Using r2SCAN in VASP, I went through 12 gallium-doped crystals that contain oxygen one at a time to find one with a maximum gap near the Fermi level of 1.555 eV, allowing 0.200 eV.

Values of change in volume per atom for all candidates were available from earlier calculations, as follows:

```
candidate	crystal structure	defect	change in volume (%)
ZnGeO3	R3c	Ga-doped, cell of 40 atoms	2.0
InCuO2	R-3m	Ga-doped, cell of 28 atoms	-3.1
Mg6ZnO7	C2/m	Ga-doped, cell of 42 atoms	1.6
MgCuO2	P2_1/m	Ga-doped, cell of 32 atoms	0.6
MgZn2O3	P3m1	Ga-doped, cell of 24 atoms	1.1
KAlSiO4	P31c	Ga-doped, cell of 42 atoms	2.3
MgZnCdO3	P2_1/m	Ga-doped, cell of 24 atoms	-0.4
TiSi2GeO8	Pm	Ga-doped, cell of 48 atoms	0.6
AlAgO2	P6_3/mmc	Ga-doped, cell of 32 atoms	1.2
TiSiO4	F-43m	Ga-doped, cell of 24 atoms	4.5
MgO	rock salt	Ga-doped, cell of 32 atoms	2.2
Al2SiO5	Pnnm	Ga-doped, cell of 32 atoms	1.2
```

Earlier results for gallium-doped crystals that contain oxygen showed that those with a larger change in volume per atom mostly had a larger maximum gap near the Fermi level, so I used that to guide the choice. I started with Ga-doped TiSiO4, which gave 4.627 eV. That was too high, so I took a crystal with a smaller change in volume per atom next: Ga-doped MgZn2O3, with a change in volume per atom of 1.1 %. It gave 1.611 eV. That matched the target of 1.555 eV within the tolerance, which made this crystal the answer.